The task is to find the pressure at which KI (rock salt) has a change in volume per atom of -12.51 %, to within 0.80 %. The answer is sought through PBE calculations in Quantum ESPRESSO 7.5. The available runs are limited to the settings 2, 4, 6 and 8 GPa.

The search begins at 6 GPa, which gives -24.34 %.

With the value too low and only one run available, the direction is unknown, and a second run at 2 GPa returns -12.39 %.

The result meets the target within the tolerance, and the search stops here, after two runs.

Interpolated between the calculated points, a value of exactly -12.51 % lies at about 2.04 GPa.